# SnS2 (single layer) and biaxial strain in its plane: a step-by-step search for a wanted band gap

This search asks which biaxial strain in its plane gives SnS2 (single layer) a band gap of 2.009 eV, with a tolerance of 0.005 eV. The answer comes from a series of calculations with r2SCAN in VASP. Only -2.4, -1.2, 0, +1.2 and +2.4 % are available as settings for the runs, and any answer must be chosen from among them.

To get started, we calculate at 0 % and obtain 1.972 eV. The value is below the target. Since one run does not show the direction, we try +2.4 % next and get 2.006 eV. This is close enough to 2.009 eV to count as a match, so no further runs are needed. In total we made two runs.